The aim is to find the biaxial strain in the (001) plane at which ZrTiSi4 (F222) has a volume per atom of 16.10 Å³, to within 0.03 Å³. Calculations were carried out with PBE in Quantum ESPRESSO. The setting may take the values 0, +0.8, +1.6 and +2.4 % and no others.

The search begins at 0 %, where the result is 15.47 Å³.

The result up to this point is too low. Given that stretching a crystal usually gives it more volume, the setting +1.6 % is taken next, and it gives 15.89 Å³.

Fitting a straight line to the two most recent points suggests about +2.40 %. The closest setting that can be used is +2.4 %, where the result is 16.09 Å³.

This value meets the target within the tolerance, and the search is therefore complete.